Among 9 crystals of two elements, we look for an elastic constant C12 of 125.4 GPa, give or take 4.0 GPa. The candidates are calculated one after another using AM05 in SIESTA 5.4.2.

For each candidate, the volume per atom is known from earlier calculations and appears below.

```
candidate             volume per atom (Å³)
NbP (WC type)                       15.574
PbO (rock salt)                     17.808
MgAg (CsCl type)                    17.899
MoC (rock salt)                     10.166
AlSb (wurtzite)                     29.681
Ti2Ni (antifluorite)                15.889
KH (rock salt)                      23.112
In2Ni (antifluorite)                19.231
LaS (rock salt)                     24.854
```

For crystals of two elements, earlier results suggest a simple guide: a larger volume per atom usually comes with a lower elastic constant C12.

The first candidate is AlSb, with an elastic constant C12 of 35.8 GPa. With the result below the target, the next choice is In2Ni, which has a smaller volume per atom of 19.231 Å³. Its result is 59.7 GPa. The value falls short, so we look for a smaller volume per atom. MoC has 10.166 Å³ and gives 171.8 GPa. From a straight line through the last two points, the target should sit at a volume per atom of about 13.918 Å³. NbP, at 15.574 Å³, is the closest one left and gives 123.8 GPa. That meets the target of 125.4 GPa, and this crystal is the one we were after.